### Al2Cu (I4/mcm) with the biaxial strain in the (001) plane varied to match a required product of resistivity and mean free path

Using PBEsol in the unnamed plane-wave code, we searched for the biaxial strain in the (001) plane at which the product of resistivity and mean free path of Al2Cu (I4/mcm) equalled 7.98 ×10⁻¹⁶ Ω m² within 0.01 ×10⁻¹⁶ Ω m². The available settings were 0, +0.8, +1.6 and +2.4 %, and no calculations were made between or beyond them.

The first run, at 0 %, gave 7.71 ×10⁻¹⁶ Ω m². With the first run at the end of the available range and its result too low, every remaining candidate lay on one side. We took +0.8 % next and obtained 7.78 ×10⁻¹⁶ Ω m². Drawing a straight line through the last two results, we estimated the target at about +3.09 %. We ran at +2.4 %, the nearest available setting, and obtained 7.98 ×10⁻¹⁶ Ω m². This was within the tolerance of the target, and the search ended after three runs.